Selecting from tungsten-doped crystals by substitution energy

The search covers 12 tungsten-doped crystals, and ends when a candidate with a substitution energy of 0.19 eV, within 0.02 eV, is found. Each PBE+D3(BJ) calculation is done in VASP 6.6.1. Previously calculated values of the distance to the site's neighbours are as follows for each candidate.

```
candidate,crystal structure,defect,mean distance to neighbours (Å)
Mo4Se3S5,P3m1,"W-doped, cell of 36 atoms",2.463
MoTeS,P6_3mc,"W-doped, cell of 24 atoms",2.567
NbMoSe4,P-6m2,"W-doped, cell of 24 atoms",2.543
Mo2Se3S,P3m1,"W-doped, cell of 24 atoms",2.525
VMo3S8,Imm2,"W-doped, cell of 24 atoms",2.388
TaMoS4,P-6m2,"W-doped, cell of 24 atoms",2.415
TaMoTe2S2,P-6m2,"W-doped, cell of 24 atoms",2.428
Ti2Se3S,P3m1,"W-doped, cell of 24 atoms",2.536
TaMoSe4,P-6m2,"W-doped, −0.75% biaxial strain in the (0001) plane, cell of 24 atoms",2.539
MoTeSe,P-6m2,"W-doped, cell of 24 atoms",2.706
ReSnSeS3,P3m1,"W-doped, cell of 24 atoms",2.453
MoS2,P6_3/mmc,"W-doped, +1.5% biaxial strain in the (0001) plane, cell of 24 atoms",2.410
```

The choice is guided by earlier results for tungsten-doped crystals: in these, the substitution energy is mostly higher where the distance to the site's neighbours is larger.

First, W-doped MoTeSe is calculated: 0.60 eV. The value is above the target. The next candidate has a smaller distance to the site's neighbours: W-doped MoTeS, at 2.567 Å, which gives 0.40 eV. Drawing a straight line through the two latest results gives a distance to the site's neighbours of about 2.421 Å. W-doped TaMoS4, with 2.415 Å, is the nearest of those remaining and gives 0.15 eV. The last two results, joined by a straight line, reach the target at a distance to the site's neighbours of approximately 2.439 Å. The next candidate is therefore W-doped TaMoTe2S2 (2.428 Å), giving 0.18 eV. This is the crystal being sought, so the search ends here.